Search log for ZnSnAs2 (I-42d): which biaxial strain in the (001) plane gives a density of 5.49 g/cm³, with a tolerance of 0.01 g/cm³? Each point is an HSE06 calculation in the unnamed code. Runs can be done at -1, -0.5, 0, +0.5 and +1 % only.

Run 1, at +0.5 %, comes out at 5.41 g/cm³. Because stretching a crystal usually lowers its density, a value that is too low means stepping toward -0.5 %. Result: 5.46 g/cm³. Fitting a straight line to the last pair of runs points to about -1.10 %. At -1 %, the nearest setting on offer, the result is 5.49 g/cm³. That is within tolerance, so the search stops here.